The question is this. At which strain along [001] under uniaxial stress does the mean nearest-neighbour distance of YTaGe2O8 (I-4m2) reach 1.8234 Å, within 0.0008 Å? We answer it with calculations using PBEsol in VASP 6.6.1. The choice is restricted. Runs are possible at 0, +1.5, +3 and +4.5 %, and not at values in between.

The first run, at 0 %, gives 1.8207 Å. Here the result is too low. Since stretching a crystal usually moves its atoms apart, we can tell where to look rather than guess. The next run uses +3 %, and it yields 1.8286 Å. A straight line through the last two runs reaches the target at about +1.0 %. The nearest available setting is +1.5 %, which gives 1.8249 Å. No available setting meets the target. Between the neighbours 0 % and +1.5 % the result crosses 1.8234 Å, but both miss it by more than the tolerance. The nearer one is +1.5 %, which gives 1.8249 Å. Drawing a straight line between them, we would expect the target at about +1.0 %.